# Screening crystals that contain zinc for a target Fermi velocity

Here is how I searched 16 crystals that contain zinc for a Fermi velocity of 10.812 ×10⁵ m/s, within 0.400 ×10⁵ m/s. The runs used PBE in the unnamed code, one candidate at a time. From earlier calculations, the candidates have the following mean nearest-neighbour distances.

```
candidate   structure  mean nearest-neighbour distance (Å)
ZnPb3           Fm-3m                                 3.34
CaZnGaPt          R3m                                 2.68
ZnCuO2          P-4m2                                 1.98
ScZn2Ru       Heusler                                 2.72
ZnNiIN            R3m                                 2.28
ScZn2Ge        P4/mmm                                 2.81
ZnHgS2         P4/mmm                                 2.66
ZnIn             Pmma                                 2.86
ZnCoPdPt         Pmm2                                 2.65
ZnPb             Pmma                                 2.90
ZnSiSb2           R3m                                 2.61
ZnCu             Pmma                                 2.57
VZn3       Cu3Au type                                 2.70
LiZnPt2        P4/mmm                                 2.60
BaZnGaPt          R3m                                 2.78
ZnNiAgPd           Cm                                 2.66
```

I chose by mean nearest-neighbour distance. In earlier results for crystals that contain zinc, crystals with a larger mean nearest-neighbour distance mostly have a higher Fermi velocity.

First up was BaZnGaPt. The result was 5.285 ×10⁵ m/s. That is too low, so I picked a crystal with a larger mean nearest-neighbour distance: ZnPb, at 2.90 Å. It gave 10.598 ×10⁵ m/s. That matches 10.812 ×10⁵ m/s within the tolerance. This is the one. It took two runs.